# Worked solution: matching the minimum direct gap of AlGaO3 (R3c) by choice of biaxial strain in the (0001) plane

The task is to find the biaxial strain in the (0001) plane that brings the minimum direct gap of AlGaO3 (R3c) to 4.407 eV within 0.020 eV. I use PBE in GPAW 26.7.0 for each run. I did not relax the structures again, as this had been done beforehand with LDA. I can only carry out calculations at -1, -0.5, 0, +0.5 and +1 % and at no other setting.

At +0.5 % I obtain 4.288 eV. This is too low, and one run does not tell me which way to go, so I try +1 %. It gives 4.159 eV.

From the last two points, a straight line gives roughly +0.04 %. The closest setting I can use is 0 %, and it gives 4.356 eV. The last step went the right way but not far enough, so I go on to -0.5 %. It gives 4.419 eV. That is close enough to the target of 4.407 eV, and I stop.